## Finding the pressure that gives Sr2TiNbO6 (P4/mmm) its wanted lattice parameter a

This search asks at which pressure Sr2TiNbO6 (P4/mmm) reaches a lattice parameter a of 3.926 Å, within 0.005 Å. SevenNet 0.13.0 with SevenNet-0 supplies the values. Only the settings 0, 4, 8 and 16 GPa are available for a run, and the search stays within them.

A first run at 0 GPa returns 4.025 Å. The current result is too high. Since pressure usually shortens the lattice parameters, the next run moves to 4 GPa, which gives 3.995 Å. Drawing a straight line through the last two results, we expect the target at about 13.2 GPa. The closest setting we can use is 16 GPa, which yields 3.923 Å. The search ends here, since the result matches 3.926 Å within the tolerance.